**Search among films with (001) faces for a crystal with a given maximum atomic spin moment**

Among 13 films with (001) faces, we look for one with a maximum atomic spin moment of 2.649 μB within 0.100 μB, calculating candidates one at a time with r2SCAN in VASP. The calculations use structures previously relaxed with PBEsol.

Values of density of states near the Fermi level for all candidates, taken from earlier calculations, are as follows.

| candidate | crystal structure | film | DOS within 0.2 eV of the Fermi level (states/eV per atom) |
|---|---|---|---|
| CoCu2(001) | I4/mmm | 5.5 Å | 0.69 |
| MnP(001) | Pnma | 8.7 Å | 0.66 |
| MnB(001) | Pnma | 8.1 Å | 0.50 |
| MnFeNi2(001) | – | 8 Å, Mn at the surface | 0.62 |
| RbFeS2(001) | C2/c | 7.2 Å | 0.35 |
| NiPd3(001) | C2/c | 8.8 Å | 0.93 |
| MnAs(001) | Pnma | 11.9 Å | 0.52 |
| Fe2CoNi(001) | Cmcm | 8.1 Å | 0.45 |
| NiPd(001) | C2/m | 8.6 Å | 0.85 |
| Fe2Co(001) | Fmmm | 5.9 Å | 0.65 |
| Co4Ni(001) | Immm | 6.1 Å | 0.87 |
| Fe2CoPt(001) | Cmcm | 6.1 Å | 0.44 |
| Gd10Y5Au3Te12(001) | – | 9 Å, Gd at the surface | 0.49 |

Previous results for films with (001) faces link a higher density of states near the Fermi level mostly to a smaller maximum atomic spin moment, and the choice is based on this. For the first candidate, Gd10Y5Au3Te12(001), the maximum atomic spin moment is 6.913 μB. Too high. The next candidate has a higher density of states near the Fermi level: Co4Ni(001), at 0.87 states/eV per atom, gives 1.955 μB. A straight line through the last two points gives a density of states near the Fermi level of about 0.82 states/eV per atom. We take NiPd(001), whose density of states near the Fermi level of 0.85 states/eV per atom is nearest among those left, and obtain 0.978 μB. The result for NiPd(001) moved away from the target, against the rule of thumb, so the density of states near the Fermi level is not all that counts. The search continues. A lower density of states near the Fermi level should raise the result, so Fe2Co(001) (0.65 states/eV per atom) is calculated next, giving 2.855 μB. A linear estimate from the last two results places the target at a density of states near the Fermi level of about 0.67 states/eV per atom. The closest remaining candidate is MnP(001), at 0.66 states/eV per atom, which gives 2.590 μB. MnP(001) gives 2.590 μB, which meets the target of 2.649 μB after five runs.